## Screening magnesium vacancies for a crystal with a given defect formation energy

We search among 8 magnesium vacancies for a crystal with a defect formation energy of 8.6 eV, within 0.5 eV. We calculate the defect formation energy for one candidate at a time with r2SCAN in the unnamed plane-wave code.

For each candidate, the outward shift of the neighbours is known from earlier calculations, as the following table shows.

<table>
<tr><th>candidate</th><th>crystal structure</th><th>defect</th><th>mean outward shift of neighbours (Å)</th></tr>
<tr><td>MgAl2Cu</td><td>Cmcm</td><td>Mg vacancy, cell of 31 atoms</td><td>-0.02</td></tr>
<tr><td>Mg2VO3</td><td>Immm</td><td>Mg vacancy, cell of 47 atoms</td><td>0.14</td></tr>
<tr><td>Mg4ZnHgSe2S4</td><td>Cm</td><td>Mg vacancy (site 3 of 4), cell of 23 atoms</td><td>0.26</td></tr>
<tr><td>Sr2MgReO6</td><td>Fm-3m</td><td>Mg vacancy, cell of 39 atoms</td><td>0.08</td></tr>
<tr><td>Mg2Cd3Te3Se2</td><td>Cm</td><td>Mg vacancy (next to 3 Se and 1 Te), cell of 29 atoms</td><td>-0.07</td></tr>
<tr><td>RbMgF3</td><td>cubic perovskite</td><td>Mg vacancy, cell of 39 atoms</td><td>0.13</td></tr>
<tr><td>MgF2</td><td>rutile</td><td>Mg vacancy, cell of 23 atoms</td><td>0.17</td></tr>
<tr><td>MgZnO2</td><td>Pmc2_1</td><td>Mg vacancy, cell of 31 atoms</td><td>0.27</td></tr>
</table>

Among magnesium vacancies, earlier results indicate that the outward shift of the neighbours and the defect formation energy mostly rise together, with a larger outward shift of the neighbours pointing to a higher defect formation energy. This guides the search. Our first calculation, for the Mg vacancy in Mg2VO3, gives 2.3 eV. The result lies below the target, which points to the Mg vacancy in Mg4ZnHgSe2S4 with its larger outward shift of the neighbours of 0.26 Å. It yields 4.8 eV. Since the result is too low, the next candidate has a larger outward shift of the neighbours. The Mg vacancy in MgZnO2 (0.27 Å) gives 8.9 eV. The crystal thus meets the target of 8.6 eV, and no further candidate is needed.